## Which of the sheets that contain indium has the wanted in-plane Young's modulus?

The question here is which of 14 sheets that contain indium reaches an in-plane Young's modulus of 57 N/m, give or take 2 N/m. We calculated the in-plane Young's modulus one candidate at a time, using SevenNet-0 in SevenNet.

Here are the mean nearest-neighbour distances of all the candidates, as found in earlier calculations.

| candidate | mean nearest-neighbour distance (Å) |
|---|---|
| InBiSe3 | 2.79 |
| GaInO2 | 2.04 |
| InSe | 2.69 |
| InTe | 2.86 |
| GaInSe2 | 2.59 |
| InS | 2.55 |
| InBiTe3 | 3.02 |
| Al4In2TeSe3S2 | 2.45 |
| InCl | 2.91 |
| InBr | 3.10 |
| InBiS3 | 2.67 |
| Al5InTeSe3S2 | 2.43 |
| GaIn3Te4 | 2.78 |
| In6TeSe3S2 | 2.65 |

Previous results for sheets that contain indium suggest that the mean nearest-neighbour distance and the in-plane Young's modulus tend to move in opposite directions: a larger mean nearest-neighbour distance mostly means a lower in-plane Young's modulus. We let this guide our choice. The first candidate is InSe, and its in-plane Young's modulus comes out as 33 N/m. This is too low, so next we tried a crystal with a smaller mean nearest-neighbour distance: GaInO2, whose mean nearest-neighbour distance is 2.04 Å. It gives 56 N/m. Since this is within the tolerance of the target, we can stop here.